The aim is a band gap of 4.04 eV for AlGa3O6 (R3), with a tolerance of 0.05 eV. The required biaxial strain in the (0001) plane is located by a series of HSE06@PBE calculations in GPAW 26.7.0. The calculations were carried out on structures that had already been relaxed with PBE. The settings considered here are restricted to -1.5, 0, +1.5 and +3 %.

Starting at 0 %, the calculation gives 4.66 eV.

The value is too high. To determine which way the setting should be changed, a further run is performed at +1.5 %, which gives 4.36 eV.

From a straight line through the two most recent results, the target is expected at about +3.1 %. The run is made at +3 %, the nearest available setting, and gives 4.01 eV.

The result is therefore sufficiently close to the target of 4.04 eV, and no further runs were needed.

For reference, the runs discussed above are collected in the table below in the sequence in which they were carried out.

```
strain (%)  band gap (eV)
0                    4.66
1.5                  4.36
3                    4.01
```